The aim here is to find the thickness of a film with (110) faces that gives GePb (zinc blende) a surface energy of 0.435 J/m², within 0.005 J/m². I ran the calculations with PBE in GPAW with local orbitals. The settings are limited to 4.5, 6.8, 9.1 and 11.4 Å, so any run has to use one of them.

I began with a run at 11.4 Å and got 0.529 J/m².

The first run, made at the limit of the available settings, produced a value that was too high. All remaining candidates therefore lay on one side of it, and of these I took 9.1 Å, which gave 0.520 J/m².

Closer, but not yet there. Going further, to 4.5 Å, gave 0.436 J/m².

Since this lies within the tolerance, no further runs were needed. The search took three runs in total.